### Search among crystals of space group P3m1 that contain oxygen for a target Fermi velocity

To identify which of 14 crystals of space group P3m1 that contain oxygen had a Fermi velocity of 1.36 ×10⁵ m/s within 0.10 ×10⁵ m/s, the candidates were calculated individually with PBE in VASP 6.6.1.

Earlier calculations had already provided the mean nearest-neighbour distance for each candidate, as shown below.

```
candidate	mean nearest-neighbour distance (Å)
LiGaTeO	2.3781
YCuTeO	2.2530
GaCuO2	1.9250
GaAuO2	1.9788
BeNiO2	1.7243
TaWCO	2.0490
InAgSO	2.3380
WMoCO	2.0181
AlWCO	1.9237
YAuTeO	2.4284
YAgTeO	2.4081
InAgTeO	2.4019
AlCuO2	1.8382
CaGeCO	2.0752
```

The choice of candidates was guided by earlier results for crystals of space group P3m1 that contain oxygen, in which the Fermi velocity was mostly higher where the mean nearest-neighbour distance was larger.

For TaWCO, the first candidate, the calculated Fermi velocity was 1.98 ×10⁵ m/s. To lower the result, a candidate with a smaller mean nearest-neighbour distance was selected, namely GaCuO2 (1.9250 Å). It gave 1.44 ×10⁵ m/s. This result identified the crystal that had been sought, after two runs.